The target is a Poisson's ratio of 0.1735 for WSi2 (I4/mmm), within 0.0009. The corresponding pressure is located by a sequence of PBEsol calculations in VASP 6.6.1. Only the settings 0, 2.5, 5 and 10 GPa are accessible to the calculations.

At 0 GPa, the first calculation yields 0.1669.

The search began at an extreme of the available settings. The value obtained there was too low, which leaves only settings on one side. Of these, 2.5 GPa is taken next and gives 0.1717.

Since the last step moved towards the target without reaching it, the setting is advanced further, to 5 GPa, where the value is 0.1761.

No available setting meets the tolerance. The neighbouring settings 2.5 GPa and 5 GPa bracket the target of 0.1735, and of these 2.5 GPa comes closest, with 0.1717. Interpolating linearly between them gives an estimate of about 3.5 GPa.